The question was which of 9 crystals of space group Cm came to a maximum zone-centre phonon frequency without LO shift of 1039 cm⁻¹, within 20 cm⁻¹. Candidates were calculated one after the other with PBEsol in the unnamed plane-wave code.

For each candidate the bulk modulus had been calculated before. The table gives these values.

```
candidate     bulk modulus (GPa)
Ga4SbAs2P                     65
Sc2GeSnO7                    117
SiGe8Sn                       64
In3Sn                         39
In7AsP6                       65
CdCu2SiTe3Se                  59
TaNbAl2O8                    190
Sc2SiSnO7                    123
TaAl2SbO8                    181
```

For crystals of space group Cm, earlier results showed bulk modulus and maximum zone-centre phonon frequency without LO shift rising together: where the bulk modulus was higher, the maximum zone-centre phonon frequency without LO shift was mostly higher as well. The candidates were chosen accordingly.

1. A first calculation on Sc2GeSnO7 gave a maximum zone-centre phonon frequency without LO shift of 933 cm⁻¹.
2. The last result was below the target. Next was Sc2SiSnO7, chosen for its higher bulk modulus of 123 GPa, and it gave 1048 cm⁻¹.

That matched the target of 1039 cm⁻¹ within the tolerance, and the search among crystals stopped here.